### Which of the films with (10-10) faces has the wanted electron affinity

Here the question is which of 11 films with (10-10) faces gives an electron affinity of 3.689 eV. A deviation of 0.090 eV is allowed. The electron affinity is calculated candidate by candidate, using HSE06@PBE in GPAW. The crystal structures were relaxed beforehand with PBE.

Each candidate's band gap comes from an earlier calculation. The table gathers these values.

```
candidate           crystal structure                     film  band gap (eV)
HgTe(10-10)                    P3_221                    5.5 Å            0.9
MgZnO2(10-10)                    R-3m                    3.5 Å            2.9
In2SbAs(10-10)                      –   8 Å, Sb at the surface            0.7
CsCdBr3(10-10)               P6_3/mmc                   20.5 Å            4.1
BeTe(10-10)                  wurtzite                   13.8 Å            2.8
CsTlI2(10-10)                   P-3m1                   13.5 Å            3.6
GaInS3(10-10)                     R32                    7.4 Å            2.2
MgZn3CdHgO6(10-10)                  –  10 Å, Hg at the surface            2.6
SiGe(10-10)                      R-3m          6.9 Å, H-capped            2.2
Mg6Te2SeS3(10-10)                P31m                   19.2 Å            3.1
AlN(10-10)                   wurtzite                   16.3 Å            4.0
```

The choice is guided by earlier results. In films with (10-10) faces, the band gap and the electron affinity mostly move in opposite directions. A larger band gap points to a smaller electron affinity.

The first candidate is AlN(10-10). Its electron affinity comes out at 2.588 eV. The value is too low. The next crystal, MgZn3CdHgO6(10-10), has a smaller band gap: 2.6 eV. It gives 4.721 eV. The last two results define a straight line. That line meets the target at a band gap near 3.3 eV. So Mg6Te2SeS3(10-10) is next, at 3.1 eV. It yields 3.254 eV. Use a straight line through the two latest results. It suggests a band gap of about 3.0 eV. The nearest candidate left is MgZnO2(10-10), at 2.9 eV. It gives 3.833 eV. Consider where the search now stands. Judging by the results and the search rule, the wanted band gap lies between 2.9 eV and 3.1 eV. Every candidate still untried falls outside this interval. The best result so far is that of MgZnO2(10-10). It reached 3.833 eV. The search therefore closes without a match.